Here the biaxial strain in the (10-10) plane serves as the setting to be tuned. The goal is a mean nearest-neighbour distance of 2.407 Å for Al3Ga5As4P4 (R3m), within 0.001 Å, as calculated with MACE-MPA-0 in MACE 0.3.16. The available runs cover the settings -1, 0, +1 and +2 %. No other setting can be run.

The first run, at 0 %, gives 2.419 Å.

The last result was too high. The correction follows from the fact that stretching a crystal usually moves its atoms apart. The next run was made at −1 %. This gave 2.407 Å. This result lies within the tolerance, so the search ends here.